We looked for a crystal among 14 crystals of space group P3m1 whose mean nearest-neighbour distance is 2.28 Å, within 0.03 Å, calculating one candidate at a time using PBE in VASP.

For each candidate the mean atomic mass is already known. It is listed here.

```
candidate    mean atomic mass (u)
CrFeN2                      33.96
MgZnTeSe                    74.06
Zn5HgTeS5                   67.95
In2Cu2Bi                   113.14
Ce2LuScO6                   59.62
ZnInNiP                     67.47
CdHg2Te2S                  133.47
MgGePN                      35.48
Mg3Te2Se                    67.85
Ge2SnPb3C2                 113.70
Ta3NbP4                     94.96
MgCu3Se2S2                  54.63
TiTa4NbC2N4                 78.72
ScInPN                      51.19
```

Among crystals of space group P3m1, a higher mean atomic mass has mostly gone with a larger mean nearest-neighbour distance in earlier results, and the search uses this.

A first calculation for ZnInNiP yields a mean nearest-neighbour distance of 2.38 Å.

The result lies above the target. We therefore moved to a lower mean atomic mass and tried MgCu3Se2S2 (54.63 u), which gives 2.33 Å.

The last two results, joined by a straight line, suggest a mean atomic mass of about 41.79 u. The nearest candidate still available is MgGePN at 35.48 u. It gives 2.05 Å.

A straight-line estimate through the last two results lands at a mean atomic mass of about 51.21 u. Since ScInPN, at 51.19 u, is closest among the rest, it was run next and gave 2.28 Å.

This crystal is the one we were looking for, so the search stops here.